Finding a specified linear thermal expansion coefficient at 300 K among crystals that contain tin

We look for a crystal among 10 crystals that contain tin whose linear thermal expansion coefficient at 300 K is 23.23 ×10⁻⁶/K, to within 0.50 ×10⁻⁶/K. Each candidate is calculated separately with PBEsol, using VASP. For each candidate, the bulk modulus is known from previous calculations, as listed here.

| candidate | structure | bulk modulus (GPa) |
|---|---|---|
| V3Sn | Pm-3n | 179.4 |
| LiAg2Sn | Heusler | 75.0 |
| Cd3SnTe4 | P4/mmm | 54.2 |
| SnPb2Se2S | I4mm | 55.5 |
| Li2AuSn | F-43m | 66.0 |
| Cr3Sn | Pm-3n | 218.1 |
| PtSn2 | fluorite | 108.0 |
| Nb6SnSb | Pm-3 | 183.1 |
| SnPbTe2 | P4/mmm | 46.7 |
| Hf4Ni4Ge3Sn | P-43m | 153.4 |

The choice is guided by earlier results for crystals that contain tin. In those, crystals with a higher bulk modulus mostly show a smaller linear thermal expansion coefficient at 300 K.

For Cr3Sn, the first candidate, the linear thermal expansion coefficient at 300 K is 8.30 ×10⁻⁶/K.

Too low. The next candidate should have a lower bulk modulus, so we take LiAg2Sn, whose bulk modulus is 75.0 GPa. Result: 23.24 ×10⁻⁶/K.

This value matches the target of 23.23 ×10⁻⁶/K, so the crystal is the one sought, and we stop here.